## A crystal with the chosen Young's modulus among crystals that contain arsenic

This entry searches 10 crystals that contain arsenic for one with a Young's modulus of 56.79 GPa, allowing 2.00 GPa. I calculate candidates in turn with SevenNet-0+D3(BJ), using SevenNet.

Earlier calculations provide the formation energy for all candidates, listed here.

| candidate | formation energy (eV/atom) |
|---|---|
| Ba2TaAsO6 (Fm-3m) | -2.550 |
| Al2Ga2Sb3As (Cm) | -0.154 |
| Al2SbAs (Pmm2) | -0.253 |
| Ga8As3P5 (Pm) | -0.371 |
| Al3Ga4As7 (P1) | -0.371 |
| InAsO4 (P3_121) | -1.389 |
| Bi5AsTe3Se3 (P3m1) | -0.221 |
| Al3Ga4As7 (C2) | -0.372 |
| Al3As2P (I-4m2) | -0.483 |
| ZnGa2SiAs4 (I-42m) | -0.231 |

Among crystals that contain arsenic, the formation energy and the Young's modulus have mostly moved in opposite directions in earlier results: where the formation energy is higher, the Young's modulus is usually lower. The search uses this as a guide. The first candidate is Al3Ga4As7 (C2), and its Young's modulus comes out as 78.16 GPa. That is too high, so the next candidate should have a higher formation energy: Al2Ga2Sb3As, with -0.154 eV/atom. It gives 47.71 GPa. A linear estimate from the last two results gives a formation energy of about -0.219 eV/atom. The closest remaining candidate is Bi5AsTe3Se3 (-0.221 eV/atom). Its result is 31.18 GPa. Bi5AsTe3Se3 does not follow the rule of thumb: its result moved away from the target. So formation energy is not the whole story. The search goes on. Since the value is too low, a lower formation energy is needed. Ga8As3P5 has -0.371 eV/atom and gives 78.44 GPa. The last two results, on a straight line, call for a formation energy near -0.302 eV/atom. Al2SbAs comes closest with -0.253 eV/atom and gives 58.13 GPa. The search is complete after five runs, since this crystal is the one that was looked for.